Using PBEsol in FLEUR MaX-R8.1, we vary the share of Co replaced by Ni for CoPd (R-3m) until its net spin moment per atom comes to 0.840 μB, within 0.030 μB. The set of possible settings is limited to 0, 25, 50, 75 and 100 %.

The search begins with a run at 0 %, which gives 1.086 μB. Since the first run already used a setting at the edge of the range and gave too high a value, only one direction is left. The run with 50 % gives 0.822 μB. This meets the target of 0.840 μB within the tolerance, so no further runs are needed. In total the search took two runs.